**Finding a target band gap among crystals of space group Pm-3m**

This section looks for a band gap of 1.0 eV, within 0.2 eV, among 10 crystals of space group Pm-3m. We compute the band gap of each candidate separately, with HSE06 in VASP 6.6.1. These calculations start from structures relaxed beforehand with PBEsol. The table below gives the known mean atomic mass of each candidate.

| candidate | mean atomic mass (u) |
|---|---|
| Mg3SbH3 | 28.2 |
| GaAl3N4 | 25.8 |
| Na4BrCl3 | 34.8 |
| Mg8SiGe3 | 36.7 |
| Ba3BiN | 127.0 |
| Na3LiCl4 | 27.2 |
| Cr3GaP | 51.3 |
| Mg3AsH3 | 21.6 |
| Pb4TeSe3 | 149.2 |
| Mg3BiH3 | 40.7 |

Among crystals of space group Pm-3m, earlier results link a higher mean atomic mass to a smaller band gap in most cases. This guides the search.

1. First comes GaAl3N4. Its result is 3.3 eV.
2. This lies above the target. We therefore try Cr3GaP, whose mean atomic mass is higher, at 51.3 u. Its result is 0.0 eV.
3. By a straight line through the last two results, the target needs a mean atomic mass of about 43.6 u. We pick Mg3BiH3, whose mean atomic mass of 40.7 u is closest. It gives 1.8 eV.

The search aimed at 1.0 eV. From the results and the guiding rule, the mean atomic mass of the wanted crystal should fall between 40.7 u and 51.3 u. No untried candidate lies there. The value for Mg3BiH3, 1.8 eV, came closest. The search therefore ended without a result.